**Finding a crystal with a chosen Drude plasma energy among crystals of space group Cmcm**

We have 8 crystals of space group Cmcm and want one with a Drude plasma energy of 4.83 eV, give or take 0.20 eV. The Drude plasma energy is calculated with PBEsol, using Quantum ESPRESSO 7.5, for one crystal at a time. The table below lists the volume per atom of each candidate, taken from earlier calculations.

| candidate | volume per atom (Å³) |
|---|---|
| SrSi | 26.7 |
| Li | 20.2 |
| MoB | 10.1 |
| WB | 10.3 |
| BaSi | 30.2 |
| CaSi | 23.0 |
| ScSi | 17.6 |
| VB | 8.8 |

Among crystals of space group Cmcm, a larger volume per atom has mostly gone with a lower Drude plasma energy in earlier results. This tells us where to look first.

The search starts at CaSi, and the Drude plasma energy we obtain is 3.03 eV.

The result is below the target, so the next candidate should have a smaller volume per atom. We take ScSi, whose volume per atom is 17.6 Å³, and get 3.93 eV.

Drawing a straight line through the two latest results, we expect the target at a volume per atom of about 12.2 Å³. We take WB, at 10.3 Å³, and obtain 7.40 eV.

After three runs, the search ends without a match. The results so far, together with the rule that guided the search, place the wanted crystal at a volume per atom between 10.3 Å³ and 17.6 Å³, but none of the untried candidates falls in that range. The closest result was that of ScSi, at 3.93 eV.